The question is which pressure brings the lattice parameter c of TaVN2 (P-6) to 5.520 Å, within 0.001 Å. Calculations with LDA in SIESTA answer it. The set of possible settings is limited to 0, 1.5, 3, 4.5 and 6 GPa.

The first run, at 0 GPa, gives 5.542 Å. So far the result is too high. Since pressure usually shortens the lattice parameters, the next setting is 1.5 GPa. It gave 5.535 Å. A straight line through the last two results points to roughly 4.7 GPa. The next run uses 4.5 GPa, the nearest setting. It yields 5.520 Å. This matches the target within the tolerance. The search ends here.